**A target density among crystals that contain lithium**

Which of these 10 crystals that contain lithium has a density of 5.45 g/cm³, within 0.09 g/cm³? We find out by calculating one candidate after another with PET-MAD-S 1.6 in UPET 0.3.1.

The mean atomic mass is known for all candidates. Here it is:

| candidate | structure | mean atomic mass (u) |
|---|---|---|
| LiGa3 | Cu3Au type | 54.03 |
| LiCu4Sb2P | P4/mmm | 66.95 |
| LiAl2AgSe4 | I-4 | 60.58 |
| Li3TlTe3 | Pm-3m | 86.86 |
| LiAg3H4F8 | R-3m | 30.41 |
| BaSrLi2Br6 | P4/mmm | 71.83 |
| LiGa2 | fluorite | 48.80 |
| Li2AuBi | F-43m | 104.96 |
| NaLiSb2F12 | R-3m | 31.34 |
| LiF | wurtzite | 12.97 |

Among crystals that contain lithium, a higher mean atomic mass has mostly gone with a higher density in earlier results, so the search uses that. LiAg3H4F8 first. Its density is 4.06 g/cm³. The value falls short. A higher mean atomic mass should help, so LiGa3, at 54.03 u. It gives 5.49 g/cm³. This crystal meets the condition, and the search ends here.